Log: screening gold-doped crystals by change in volume per atom

Goal: among 11 gold-doped crystals, one with a change in volume per atom of 3.6 %, within 0.1 %. I run HSE06 in the unnamed code on the candidates one after the other.

From earlier calculations I already have the distance to the site's neighbours of each candidate:

```
candidate,crystal structure,defect,mean distance to neighbours (Å)
InCdAgSe3,Cm,"Au-doped, cell of 36 atoms",2.664
CdSiP2,I-42d,"Au-doped, cell of 40 atoms",2.458
SiO2,rutile,"Au-doped, cell of 48 atoms",1.977
Ni2Ge,P6_3/mmc,"Au-doped, cell of 36 atoms",2.682
MnNiHO3,Cmc2_1,"Au-doped, cell of 24 atoms",2.146
Ti,hcp,"Au-doped, cell of 36 atoms",2.898
PbTiO3,P4mm,"Au-doped, cell of 40 atoms",2.052
VPt3,I4/mmm,"Au-doped, cell of 32 atoms",2.793
CdCuAgSiTe4,I-4,"Au-doped, cell of 40 atoms",2.757
SrCu2O3,Cmmm,"Au-doped, cell of 36 atoms",1.991
ZnCdSi2As4,I-4,"Au-doped, cell of 64 atoms",2.539
```

For gold-doped crystals, earlier results suggest that when the distance to the site's neighbours is larger, the change in volume per atom is mostly smaller. That guides my next pick.

For Au-doped CdCuAgSiTe4, the first candidate, the result is -1.0 %.

That is too low, so next is a crystal with a smaller distance to the site's neighbours: Au-doped SiO2, at 1.977 Å. It gives 3.6 %.

The result for Au-doped SiO2, 3.6 %, is close enough to 3.6 %. That took two runs.